The effective hole mass of crystals that contain boron: looking for a target value

Out of 12 crystals that contain boron, I looked for one with an effective hole mass of 0.25 mₑ, within 0.02 mₑ. Each candidate was calculated in turn using mBJ in VASP 6.6.1. All structures had first been relaxed with PBEsol, and these relaxed structures were then used for the calculations. Values of the band gap from earlier calculations are available for all the candidates and are listed in the table.

```
candidate,band gap (eV)
Al2BP3 (I-4m2),1.6
InBN2 (P-4m2),1.7
BN (zinc blende),5.8
InBN2 (R3m),1.6
Al5B2P7 (Imm2),1.6
AlGaB2As4 (P-42m),1.2
KBe2BO3F2 (R32),10.1
GaBN2 (R3m),4.1
Al2GaB3N6 (Cm),4.4
Ga2BP3 (I-4m2),1.4
In2BAsP2 (Imm2),1.0
GaB3As4 (P-43m),1.0
```

The choice of candidates was guided by earlier results for crystals that contain boron, in which a larger band gap is mostly accompanied by a larger effective hole mass. I began with InBN2 (R3m), which gives 0.50 mₑ. Since the result is too high, I moved to In2BAsP2, whose band gap is smaller at 1.0 eV, and this gives 0.21 mₑ. The last two results give a linear estimate of about 1.1 eV for the band gap. Among those left, AlGaB2As4 comes nearest at 1.2 eV, and its result is 0.24 mₑ. This lies close enough to the target of 0.25 mₑ, so the search ended with this crystal after three runs.